# Finding the biaxial strain in the (0001) plane that gives LuYSe2F2 (R-3m) a chosen in-plane stress

Which biaxial strain in the (0001) plane gives LuYSe2F2 (R-3m) an in-plane stress of 2.56 GPa, within 0.20 GPa? Calculations with MACE-MPA-0, carried out in MACE, settle this. Runs can be carried out at -1.6, -0.8, +0.8 and +1.6 %, and at no other setting.

The search begins at -1.6 %, which yields -2.57 GPa. So far the value is too low. The relevant fact is that more stretching needs more tensile stress. Accordingly, -0.8 % is tried next. Its result is -1.27 GPa.

The last two runs define a straight line that meets the target at roughly +1.56 %. The setting +1.6 % lies closest to this. It gives 2.42 GPa. This lies within the tolerance of the target, and the search ends.